Using GPAW 26.7.0 with r2SCAN, we calculate the effective hole mass of 15 crystals that contain gallium one at a time, until one reaches 0.167 mₑ within 0.010 mₑ. The crystal structures used here had been relaxed beforehand with PBEsol. The table below summarizes the band gap of each candidate, taken from earlier calculations.

```json
[
  {"candidate": "AlGaIn2Sb4", "structure": "I-42m", "band gap (eV)": 0.6},
  {"candidate": "Al2GaInSb4", "structure": "Pm", "band gap (eV)": 0.6},
  {"candidate": "KGaSe2", "structure": "I-42d", "band gap (eV)": 2.3},
  {"candidate": "AlGa2As3", "structure": "I-4m2", "band gap (eV)": 1.4},
  {"candidate": "MgGaInTe4", "structure": "I-4", "band gap (eV)": 1.6},
  {"candidate": "AlGaIn4P6", "structure": "Cm", "band gap (eV)": 1.5},
  {"candidate": "AlGa2Sb3", "structure": "I-4m2", "band gap (eV)": 0.8},
  {"candidate": "Al2Ga4AsP5", "structure": "Cm", "band gap (eV)": 1.8},
  {"candidate": "Li2AlGaTe4", "structure": "I-4", "band gap (eV)": 2.0},
  {"candidate": "GaInBP3", "structure": "P3m1", "band gap (eV)": 0.4},
  {"candidate": "Ga2HgS4", "structure": "I-4", "band gap (eV)": 2.2},
  {"candidate": "GaCuTe2", "structure": "I-42d", "band gap (eV)": 0.8},
  {"candidate": "AlGaInP3", "structure": "P3m1", "band gap (eV)": 1.6},
  {"candidate": "GaAgSe2", "structure": "I-42d", "band gap (eV)": 0.8},
  {"candidate": "Al2GaAs2P", "structure": "P1", "band gap (eV)": 1.7}
]
```

For crystals that contain gallium, earlier results suggest a simple trend: the band gap and the effective hole mass tend to rise together, so a larger band gap mostly means a larger effective hole mass. We let this trend guide the search. For Ga2HgS4, the first crystal we calculate, the effective hole mass is 0.433 mₑ. That lies above the target, so we look for a smaller band gap. The choice is AlGa2Sb3, whose band gap is 0.8 eV, and the result is 0.116 mₑ. We are below the target, and a crystal with a larger band gap comes next: AlGa2As3, at 1.4 eV. Its result is 0.173 mₑ. This crystal is the one we were looking for, so the search ends here.